# Tuning the band gap of Al2GaInO6 (Cm) by biaxial strain in the (100) plane

For Al2GaInO6 (Cm), the biaxial strain in the (100) plane is varied until the band gap comes to 2.73 eV within 0.03 eV. Method: PBE+D4, program: CP2K. Prior to these calculations, all structures had been relaxed with PBE. Calculations can be carried out at -3, -1.5, 0, +1.5 and +3 % and at no other settings.

The search begins at 0 %, which gives 2.49 eV. Below target. To learn the direction, −3 % is tried next: 2.75 eV. This is within the tolerance, and the search ends.